Calculations with r2SCAN, run in VASP, are made one candidate at a time to find which of 13 crystals of four elements reaches a band gap of 2.05 eV, within 0.10 eV. The crystal structures had been relaxed with PBE before these calculations. For every candidate, the mean atomic mass is known in advance and given below.

| candidate | structure | mean atomic mass (u) |
|---|---|---|
| GaInSbAs | R3m | 95.31 |
| In2AuPtGe2 | R-3m | 127.83 |
| La2YTaO7 | Cmmm | 59.97 |
| BaZrAl2O6 | P4/mmm | 37.85 |
| CdPbTeS | Pmmn | 119.82 |
| Mg2GeSnO6 | R3 | 33.59 |
| Hf2Ni2Si3Ge | Pm | 78.91 |
| Ta6AlSiC4 | P-6m2 | 99.07 |
| Zr2HfTiO8 | Pmm2 | 44.73 |
| Na2Ta2P3Cl3 | Amm2 | 60.72 |
| CoPdRu2Si8 | P4mm | 49.35 |
| TiSiSn2O8 | Pm | 36.78 |
| Cs2SnI3Br3 | Fmm2 | 111.66 |

Earlier results indicate that, for crystals of four elements, the band gap is mostly smaller where the mean atomic mass is higher. The choice of candidates follows this pattern.

The first candidate is Hf2Ni2Si3Ge, and its band gap comes out as 0.00 eV.

This is too low, so a crystal with a lower mean atomic mass is tried next: Mg2GeSnO6, whose mean atomic mass is 33.59 u. It gives 2.95 eV.

A linear estimate from the last two results places the target near a mean atomic mass of 47.42 u. The closest remaining candidate is CoPdRu2Si8 (49.35 u), which yields 0.00 eV.

Next comes BaZrAl2O6, whose mean atomic mass of 37.85 u is closest to the linear estimate of 38.40 u. Its result is 2.03 eV.

This crystal meets the target within the tolerance, which ends the search after four runs.